The question is which of 9 crystals of three elements has a minimum direct gap of 2.56 eV, within 0.10 eV. The minimum direct gap is calculated with B3LYP in the unnamed code, one candidate at a time. Structures were not relaxed in this step. They had been relaxed beforehand with PBEsol. The candidates and their known mean atomic masses are as follows.

| candidate | mean atomic mass (u) |
|---|---|
| LaScO3 (Pnma) | 46 |
| TiSi3O8 (Cmmm) | 22 |
| NaAgSe (P4/nmm) | 70 |
| ZnCdO2 (P3m1) | 52 |
| NbInS4 (I-4) | 56 |
| GaAlN2 (R-3m) | 31 |
| K2TeCl6 (Fm-3m) | 46 |
| BiVO4 (P4/nbm) | 54 |
| CdHg4S5 (I-4m2) | 108 |

Among crystals of three elements, a higher mean atomic mass mostly goes with a smaller minimum direct gap. Earlier results show this. The search uses it as a guide.

K2TeCl6 is calculated first. It gives 3.91 eV. The last result is too high. A crystal with a higher mean atomic mass is next. This is NaAgSe, with a mean atomic mass of 70 u. It gives 1.36 eV. The target should lie near a mean atomic mass of 59 u, by a straight line through the last two results. NbInS4 has 56 u, the nearest value left. The calculation gives 2.50 eV. Its value meets the target of 2.56 eV within the tolerance. The search stops with this crystal.